We searched 11 crystals of three elements for one with a formation energy of -0.4069 eV/atom, within 0.0600 eV/atom, computing the formation energy of each candidate in turn with PBEsol in the unnamed code.

The volume per atom of every candidate is available from earlier calculations and is collected here.

```
candidate         volume per atom (Å³)
In3SbAs2 (P3m1)                 30.289
Pt2WMo5 (P-4m2)                 15.266
Ti2CN (Pmmn)                     9.584
TiPtSi2 (Pm)                    15.161
Ti3SiN2 (Amm2)                  13.316
AlCuAg2 (I-4m2)                 14.811
Si2GeSn (P-6m2)                 23.903
NiCuSi4 (R-3m)                  13.828
GaInO3 (R3)                     11.569
AlIn3O6 (R3)                    11.543
In3Au12Sb (Fmm2)                18.166
```

In earlier results for crystals of three elements, the formation energy was mostly higher where the volume per atom was larger. The search uses this as a guide.

1. A first calculation for AlCuAg2 yields a formation energy of -0.0763 eV/atom.
2. The result exceeds the target, so the next choice was GaInO3, with its smaller volume per atom of 11.569 Å³. It gives -1.6813 eV/atom.
3. Joining the last two results by a straight line suggests a volume per atom of roughly 14.143 Å³. The closest remaining candidate is NiCuSi4, at 13.828 Å³, which yields -0.1575 eV/atom.
4. The last two results, taken on a straight line, call for a volume per atom near 13.458 Å³, and the best match remaining, Ti3SiN2 with 13.316 Å³, gives -1.0985 eV/atom.

Taken together, the results so far and the rule guiding the search place the wanted crystal at a volume per atom between 13.316 Å³ and 13.828 Å³, but none of the remaining untried candidates falls in that range. The closest result was that of NiCuSi4, at -0.1575 eV/atom, so the search ends here after four runs without a match.